**SrZrTiPbO6 (P4mm): finding the right strain along [001] under uniaxial stress for a target volume per atom**

At which strain along [001] under uniaxial stress does the volume per atom of SrZrTiPbO6 (P4mm) come to 13.15 Å³, give or take 0.02 Å³? We answer this with PBEsol runs in VASP. The available settings are limited to -3, -1.5, 0, +1.5 and +3 %, and the answer must be sought among these.

Starting point +1.5 %, result 13.27 Å³.

The value so far is too high. Since stretching a crystal usually gives it more volume, the next run uses 0 %, which gives 13.18 Å³.

The last step went the right way but not far enough, so we went on to -1.5 %. It gives 13.10 Å³.

So the available settings skip over the target: -1.5 % and 0 % are adjacent, their results straddle 13.15 Å³, and both are outside the tolerance. Closest is 0 % at 13.18 Å³. Linear interpolation between them suggests about -0.6 %.